# Selecting from crystals that contain tungsten a crystal with a chosen Debye temperature

The task is to find which of 12 crystals that contain tungsten has a Debye temperature of 327.9 K, within 10.0 K. The Debye temperature is calculated with PET-OMat-S in UPET 0.3.1, one candidate at a time.

The table below lists the mean nearest-neighbour distance of each candidate, as known from earlier calculations.

| candidate | structure | mean nearest-neighbour distance (Å) |
|---|---|---|
| W2TeS6O3 | Cmmm | 2.1654 |
| TiWMoC2 | R3m | 2.1161 |
| HfW | Cmmm | 2.8460 |
| VW2N3 | P-6m2 | 2.1485 |
| NiW | Pmm2 | 2.5729 |
| TaVWC2 | R3m | 2.1213 |
| Cu4W | I4/m | 2.5423 |
| VWSi3Ge | P4mm | 2.5922 |
| Co7W | Fm-3m | 2.5201 |
| AgPtW2 | Pmm2 | 2.7528 |
| TiRh2W | P4/mmm | 2.7343 |
| VWO4 | Pnc2 | 1.9941 |

The choice is guided by what earlier results show for crystals that contain tungsten: a larger mean nearest-neighbour distance usually comes with a lower Debye temperature.

First we calculate AgPtW2, which gives 240.8 K.

Since the value is too low, the next candidate is Cu4W, with a smaller mean nearest-neighbour distance of 2.5423 Å. Its result is 246.5 K.

The value falls short, so we pick Co7W, whose mean nearest-neighbour distance is smaller at 2.5201 Å. It yields 455.2 K.

At this point the search ends without a match. The results so far, together with the rule that guided the search, indicate that the crystal we want should have a mean nearest-neighbour distance between 2.5201 Å and 2.5423 Å. None of the untried candidates falls in that range. The closest result came from Cu4W, at 246.5 K.